Which of 8 crystals that contain boron has a band gap of 1.4 eV, within 0.2 eV? The band gap is calculated for one candidate at a time with rSCAN in Quantum ESPRESSO 7.5. The geometries were taken from an earlier relaxation with rev-vdW-DF2. Each candidate's mean atomic mass, known beforehand, is given in the table below.

```
candidate    structure  mean atomic mass (u)
BN            P6_3/mmc                    12
AuBS2           Pmc2_1                    68
BN                Fmm2                    12
BN         zinc blende                    12
AgBS2           Pmc2_1                    46
BN            wurtzite                    12
BN           rock salt                    12
B6PN5            P-62m                    14
```

In earlier results for crystals that contain boron, those with a higher mean atomic mass have mostly shown a smaller band gap. The search makes use of this. For BN (P6_3/mmc), the first candidate, the band gap comes out at 4.1 eV. The result exceeds the target. The next candidate is therefore AgBS2, whose mean atomic mass is higher at 46 u, and it yields 0.0 eV. With the result below the target, B6PN5 follows, having a mean atomic mass of 14 u, which is lower. Its result is 1.5 eV. With the target of 1.4 eV met within the tolerance, the search ends here, after three runs, with this crystal.